The aim is to find the share of Br replaced by I at which the lattice parameter b of Cs2LiSbBr6 (Amm2) equals 8.4873 Å to within 0.0300 Å. Calculations were performed with PBE in VASP 6.6.1. Calculations are available only at 0, 16.7, 66.7, 83.3 and 100 %.

At 83.3 %, the first calculation yields 8.4010 Å. This is below the target. A single run does not show which direction to take, so a second run was made at 16.7 %, giving 7.9706 Å. A linear estimate based on the last two runs gives about 97 %. Of the available settings, 100 % is closest. It yields 8.5021 Å. The result agrees with the target of 8.4873 Å within the tolerance, so no further runs were made.

The runs are collected below in the order in which they were made.

```json
[
  {"share replaced (%)": 83.3, "b (Å)": 8.4010},
  {"share replaced (%)": 16.7, "b (Å)": 7.9706},
  {"share replaced (%)": 100, "b (Å)": 8.5021}
]
```